At what pressure does BaSrFeBiSe6 (F-43m) arrive at a maximum atomic spin moment of 2.448 μB, give or take 0.010 μB? The search below answers this with PBE calculations in VASP 6.6.1. Runs are available at 0, 0.5, 1 and 1.5 GPa and at no other settings.

The first run, at 0 GPa, gives 2.687 μB. The search began at the edge of the range, where the result turned out too high. That narrowed the options to settings on one side only, and the following run, with 1 GPa, gives 2.528 μB.

A straight line through the last two runs reaches the target at about 1.50 GPa. The nearest available setting is 1.5 GPa, which gives 2.443 μB. This is within the tolerance of the target value, so no further runs are needed.

Gathered in one place, the runs look like this, listed from first to last.

```
pressure (GPa)	max. spin moment of an atom (μB)
0	2.687
1	2.528
1.5	2.443
```